This section finds the pressure at which Ga3InO6 (Cm) has a lattice parameter a of 11.22 Å, within 0.03 Å. The runs use PBEsol in VASP 6.6.1. Runs are available only at 0, 3, 6, 9 and 12 GPa.

At 9 GPa, the first run gives 11.04 Å. So far the value is too low. It is known that pressure usually shortens the lattice parameters. The search therefore moves to 3 GPa, which gives 11.23 Å. With this, the target is reached. Two runs were needed in total.